The task is to find out at which strain along [100] under uniaxial stress the mean nearest-neighbour distance of Hf2VPtSi4 (Pm) equals 2.4873 Å, within 0.0020 Å, using calculations with r2SCAN in VASP. One practical point before we go on: calculations can be done only at -1, 0, +1 and +2 %.

Our first run is at -1 %. It gives 2.4750 Å. The current result is too low. We can use what we know, namely that stretching a crystal usually moves its atoms apart, to pick 0 % as the next setting. It gives 2.4881 Å. This result is within the tolerance, and we are done after two runs.